### Which of the crystals that contain silicon meets a target minimum direct gap

To find a minimum direct gap of 1.29 eV, within 0.20 eV, among 12 crystals that contain silicon, we evaluate the candidates one at a time with PBE in VASP. The structures we use had previously been relaxed with a different method, r2SCAN.

The table below lists the mean atomic mass of each candidate, which is already known.

```
candidate          mean atomic mass (u)
SiO2 (P6_422)                        20
SiGe2 (C2/m)                         58
Si3Ge11 (Cm)                         63
SiGeO4 (P321)                        27
ZrSiO4 (I4_1/amd)                    31
ZrSiO4 (P2_1/c)                      31
Si7Ge (R3m)                          34
Si3N4 (Fd-3m)                        20
SiC (P6_3mc)                         20
SiGe5 (I-4m2)                        65
ZnSiN2 (R-3m)                        30
SiSn (P3m1)                          73
```

For crystals that contain silicon, earlier results link a higher mean atomic mass to a smaller minimum direct gap in most cases, and the search relies on this link.

The search starts with SiGe2, whose minimum direct gap comes out at 1.07 eV.

The result falls short of the target. We turn to a crystal with a lower mean atomic mass, Si7Ge with 34 u, and obtain 1.31 eV.

The search therefore ends with this crystal, after two runs.